# Value of the pressure for a chosen change in volume per atom in Ge5Te3Se2 (R-3m)

The task is to find the pressure at which Ge5Te3Se2 (R-3m) has a change in volume per atom of -3.0 %, within 0.1 %, using PBEsol in Quantum ESPRESSO 7.5. Calculations are available only at the following settings: 0.5, 1, 1.5 and 2 GPa.

The first run, at 1.5 GPa, gives -2.3 %. This is too high, and one run does not show which way to go. A second run at 0.5 GPa gives -0.8 %. A straight line through the last two runs reaches the target at about 1.97 GPa. The nearest available setting, 2 GPa, gives -3.0 %. With this value inside the tolerance, the search is complete after three runs.